## Refractive index across crystals of space group P6_3/mmc

We look for a crystal among 13 crystals of space group P6_3/mmc with a refractive index of 2.2. A deviation of up to 0.1 is accepted. Each candidate is calculated separately with VASP 6.6.1 at the PBE level.

The table below shows the band gap for each candidate. These values come from earlier calculations.

```
candidate  band gap (eV)
LiO                 2.04
CsMgCl3             5.11
AgBiO2              0.76
LiBeBi              0.80
LiBeSb              0.95
AlN                 3.22
BaO                 2.27
CsCaBr3             4.20
BaLiPdH3            1.28
Mg2In2O5            1.41
LiBC                0.85
ScAgO2              2.18
LiBeAs              1.33
```

The choice is guided by earlier results for crystals of space group P6_3/mmc. They show that a larger band gap mostly comes with a lower refractive index. First up is LiBeBi, with a refractive index of 4.2. The result is above the target. The next candidate should have a larger band gap. We take CsCaBr3, whose band gap is 4.20 eV, and get 1.7. A linear estimate from the last two points suggests a band gap near 3.52 eV. The closest remaining crystal is AlN, at 3.22 eV. The result is 2.2. This is the crystal the search was after. It took three runs to find it.